## Searching crystals of three elements for a target effective hole mass

The goal is an effective hole mass of 0.206 mₑ, within 0.040 mₑ, among 11 crystals of three elements. We calculate candidates one by one with WC in FLEUR. A relaxation with PBEsol provides the crystal structures for these calculations. Previous calculations supply the minimum direct gap for all candidates. We list them here.

| candidate | structure | minimum direct gap (eV) |
|---|---|---|
| LuNbO4 | P-4m2 | 1.996 |
| InBN2 | P-4m2 | 0.766 |
| KSnF3 | cubic perovskite | 1.544 |
| NaCuS | P4/nmm | 0.341 |
| Ga2AsP | P-4m2 | 0.998 |
| NaLiS2 | P6_3/mmc | 0.853 |
| ScIn2N3 | P-3m1 | 1.181 |
| SiGeO4 | Cmmm | 3.047 |
| RbInTe2 | I4/mcm | 1.290 |
| Al2SbAs | P-4m2 | 0.637 |
| CaMg2Bi2 | P-3m1 | 0.518 |

We choose candidates using a trend from earlier results for crystals of three elements: where the minimum direct gap is larger, the effective hole mass is mostly larger.

First comes InBN2, with a result of 0.290 mₑ. This is too high, so we move to a crystal with a smaller minimum direct gap: Al2SbAs, with 0.637 eV. It gives 0.189 mₑ. This is the crystal we look for, and no further candidates are needed.